Which of 11 crystals of space group R-3m had a Debye temperature of 223.5 K, to within 10.0 K, was determined by calculating one candidate at a time with PBEsol in VASP.

The mean atomic mass was already known for every candidate, as listed below.

```
candidate   mean atomic mass (u)
RbTlO2                      80.5
ScGaIn2N4                   50.0
BaCaC2O6                    29.7
Ga2TeS                      74.8
ZnAg                        86.6
Sc2Al2InN5                  32.9
MgZnSe2                     61.9
AlPt                       111.0
Ca2AsI                      70.5
Sb                         121.8
SiGe                        50.4
```

Among crystals of space group R-3m, a higher mean atomic mass had mostly gone with a lower Debye temperature in earlier results, and the candidates were chosen accordingly.

The first candidate, ZnAg, gave a Debye temperature of 243.2 K. A result that high called for a higher mean atomic mass. The next candidate, AlPt, with a mean atomic mass of 111.0 u, gave 303.5 K. With AlPt, the result went the wrong way despite the rule of thumb, which showed that the mean atomic mass alone did not settle the matter. The search was continued. Since the value was above the target, the search moved to a higher mean atomic mass with Sb, at 121.8 u, which gave 218.6 K. The result matched the target of 223.5 K within the tolerance, so this crystal was the one sought.